# On locating a prescribed defect formation energy among boron interstitials

The following question is considered: which of 15 boron interstitials has a defect formation energy of 0.45 eV, within 0.10 eV? The defect formation energy is obtained with MACE-MPA-0 in MACE, one candidate after another. Values of the maximum shift of a host atom are available from earlier calculations for all candidates and are summarised in the following table.

```
candidate	crystal structure	defect	max. shift of a host atom (Å)
BaAl9Fe2	P6/mmm	B interstitial, cell of 25 atoms	0.4
AlPd6BBi	P-6	B interstitial, cell of 28 atoms	0.8
ZrBe5	P6/mmm	B interstitial, cell of 55 atoms	0.8
ZnAu	CsCl type	B interstitial, cell of 33 atoms	0.5
TaNbN	P31m	B interstitial, cell of 28 atoms	0.1
Nb2CO	P-6m2	B interstitial, cell of 37 atoms	0.1
Ni3Pt	Cu3Au type	B interstitial, cell of 33 atoms	0.1
Nb2C	Pnma	B interstitial, cell of 25 atoms	0.1
AuSn	NiAs type	B interstitial, cell of 33 atoms	1.1
Sc2AlSi2	P4/mbm	B interstitial, cell of 31 atoms	0.1
HfAl2	P6_3/mmc	B interstitial, cell of 37 atoms	0.4
YB6	Pm-3m	B interstitial, cell of 29 atoms	0.6
Ti2AlCu	P4/mmm	B interstitial, cell of 33 atoms	0.2
TiZn2Ni2Au	P4mm	B interstitial, cell of 25 atoms	0.3
LaB6	Pm-3m	B interstitial, cell of 29 atoms	0.8
```

In earlier results for boron interstitials, the defect formation energy mostly rises with the maximum shift of a host atom, a larger maximum shift of a host atom going with a higher defect formation energy. This trend guides the selection.

A value of 0.04 eV results for the B interstitial in Ti2AlCu, the first candidate. This result is too low, so a crystal with a larger maximum shift of a host atom is taken next: the B interstitial in TiZn2Ni2Au, with a maximum shift of a host atom of 0.3 Å. It gives 0.50 eV. This crystal is therefore the one that was sought, and the search ends.